Here, PBEsol calculations in VASP locate the biaxial strain in the (110) plane that gives CsRb2ScF6 (I4/m) a density of 3.750 g/cm³ to within 0.009 g/cm³. Runs are possible at -2.4, -1.2, 0, +1.2 and +2.4 % only.

A first run at -1.2 % returns 3.849 g/cm³. The current value is too high. It is known that stretching a crystal usually lowers its density. This points the search to 0 %, and the run there gives 3.800 g/cm³. A straight line through the two latest results meets the target near +1.2 %. The closest available setting is +1.2 %, which gives 3.753 g/cm³. The value falls within the tolerance of the target, which ends the search.